The aim is to identify the strain along [010] under uniaxial stress for which Nb5MoN6 (Amm2) exhibits a transverse strain of -0.225 % within 0.050 %. The calculations employ PBE as implemented in Quantum ESPRESSO 7.5. In the present work, only the settings -2, -1, +1 and +2 % were accessible to calculation.

At -2 %, the first result is 0.493 %. The current value is too high. As a crystal that is stretched in one direction usually shrinks across it, the appropriate next setting is -1 %, for which the calculation returned 0.246 %.

From a linear estimate through the last two points, the target is expected near +0.9 %. We therefore run at +1 %, the closest available setting, and obtain -0.244 %. The value thus meets the target of -0.225 % within the stated tolerance, and the search ends here after three runs.